**Searching crystals that contain magnesium for a target transverse speed of sound**

The search asks which of 15 crystals that contain magnesium has a transverse speed of sound of 1.60 km/s, within 0.10 km/s. The transverse speed of sound is calculated with SevenNet-l3i5 in SevenNet 0.13.0, one candidate at a time.

The table below shows the volume per atom of every candidate, as known from earlier calculations.

| candidate | volume per atom (Å³) |
|---|---|
| MgAl2O4 (spinel) | 9.74 |
| Mg2AlGa3O8 (R-3m) | 10.53 |
| Mg4ZnO5 (Immm) | 9.75 |
| MgCd3Se3S (R3m) | 28.26 |
| Mg6Si2B (P-62m) | 17.97 |
| NaMgF3 (cubic perovskite) | 12.35 |
| Mg4Cd3O7 (C2/m) | 11.49 |
| Mg2Zn3CdO6 (Cm) | 13.05 |
| Mg4CdO5 (I4/mmm) | 10.66 |
| MgZnSiO4 (I2_12_12_1) | 11.74 |
| MgSnAs2 (R3m) | 28.55 |
| Mg6Te4SeS (P3) | 31.10 |
| Mg3ZnF8 (Immm) | 11.54 |
| Mg2ZnCd3Te6 (P31m) | 34.70 |
| Mg4GaCuO6 (P2/m) | 9.90 |

Since earlier results for crystals that contain magnesium show that those with a larger volume per atom mostly have a lower transverse speed of sound, the volume per atom served as a guide in choosing the next candidate.

1. The first candidate is Mg6Te4SeS, which gives 2.03 km/s.
2. That result is too high, so the next candidate is a crystal with a larger volume per atom: Mg2ZnCd3Te6, whose volume per atom is 34.70 Å³. It gives 1.58 km/s.

This crystal is the one that was looked for, and the search stopped here.